## Crystals that contain boron: finding a crystal by its band gap

Here the target is a band gap of 3.26 eV, within 0.10 eV. There are 13 crystals that contain boron to choose from. We work through them one at a time with PBE0@PBE in GPAW. Structural relaxation was done first, with r2SCAN, not with the method used for the values here. The mean atomic mass of each candidate is known in advance. Here it is.

| candidate | structure | mean atomic mass (u) |
|---|---|---|
| B2O3 | P3_121 | 13.9 |
| NaBC | P6_3/mmc | 15.3 |
| InTlB2O6 | R-3 | 43.7 |
| BPS4 | I-4 | 28.3 |
| Al2BAsP2 | Imm2 | 33.6 |
| Y2AlBN4 | Cm | 34.0 |
| B2Se3 | P3_121 | 51.7 |
| B2PN | P-4m2 | 16.7 |
| In2BAsP2 | Imm2 | 62.9 |
| B2S3 | P3_121 | 23.6 |
| B2SbAs | R3m | 54.6 |
| AlB5N6 | P3m1 | 13.8 |
| BP | wurtzite | 20.9 |

Earlier work on crystals that contain boron helps here. In those crystals, the band gap mostly falls as the mean atomic mass rises. So we pick candidates accordingly. First up is B2S3, with a result of 3.79 eV. This is above the target. Next comes BPS4, whose mean atomic mass is higher: 28.3 u. It gives 4.22 eV. This goes the wrong way. BPS4 breaks the rule of thumb, which shows that the mean atomic mass alone does not decide. The search continues. A higher mean atomic mass should bring the value down. So we try Y2AlBN4, at 34.0 u. The result is 3.60 eV. A higher mean atomic mass should bring the value down. So we try InTlB2O6, at 43.7 u. The result is 3.93 eV. The result for InTlB2O6 moved away from the target, against the rule of thumb. So the mean atomic mass is not all that counts. We carry on. A higher mean atomic mass should bring the value down. So we try B2Se3, at 51.7 u. The result is 3.23 eV. That matches 3.26 eV. The search ends after five runs.